One of 12 crystals of space group P4mm that contain ruthenium is wanted whose c-axis Drude plasma energy is 3.604 eV within 0.050 eV. The c-axis Drude plasma energy comes from PBE runs in VASP 6.6.1, one crystal per run. For every candidate, the volume per atom is already available from previous calculations and is listed below.

\begin{tabular}{lr}
\hline
candidate & volume per atom (Å³) \\
\hline
TiAgRuW & 16.24 \\
Al2Ni2PtRu & 12.97 \\
Al3NiPtRu & 13.45 \\
TiTaAlRu & 16.12 \\
Al3NiIrRu & 13.15 \\
TiNbCoRu & 14.62 \\
TaCoPtRu & 14.57 \\
TiTaCuRu & 15.06 \\
PtRhRu2 & 14.22 \\
TiCoRuW & 13.99 \\
TiPtRuW & 15.62 \\
TiTaCoRu & 14.65 \\
\hline
\end{tabular}

The volume per atom serves as a guide here, since earlier results for crystals of space group P4mm that contain ruthenium show that a larger volume per atom mostly comes with a lower c-axis Drude plasma energy.

The first candidate is TiCoRuW, with a c-axis Drude plasma energy of 3.918 eV. Too high, so next comes a crystal with a larger volume per atom: PtRhRu2, at 14.22 Å³. It gives 6.639 eV. Against the rule of thumb, the value for PtRhRu2 is further from the target. The volume per atom is clearly not the whole story. Since that is too high, TiAgRuW, with a larger volume per atom of 16.24 Å³, is next. Result: 2.227 eV. A straight line through the last two results gives a target volume per atom of about 15.61 Å³. TiPtRuW, at 15.62 Å³, is the closest one left and yields 3.030 eV. Linear estimate: volume per atom ≈ 15.18 Å³. Closest remaining candidate: TiTaCuRu, at 15.06 Å³. Result: 2.612 eV. The result for TiTaCuRu moved away from the target, against the rule of thumb, so the volume per atom is not all that matters. Since that is too low, TaCoPtRu, with a smaller volume per atom of 14.57 Å³, is next. Result: 3.604 eV. That is the crystal sought. Search complete after six runs.